**Finding the pressure at which K2CuPbCl6 (Fm-3m) has the desired density**

The task is to find the pressure that gives K2CuPbCl6 (Fm-3m) a density of 3.292 g/cm³ within 0.008 g/cm³. Each run is a MACE-MPA-0 calculation in MACE 0.3.16. Calculations can only be done at 0, 0.5, 1 and 1.5 GPa.

At 0 GPa, the first calculation gives 3.243 g/cm³. So far the value is too low. The next setting follows from the fact that pressure raises the density, which points to 1 GPa. Its result is 3.350 g/cm³. A straight line through the last two runs reaches the target at about 0.46 GPa. The nearest available setting is 0.5 GPa, which gives 3.297 g/cm³. That meets the target within the tolerance, and the search ends there.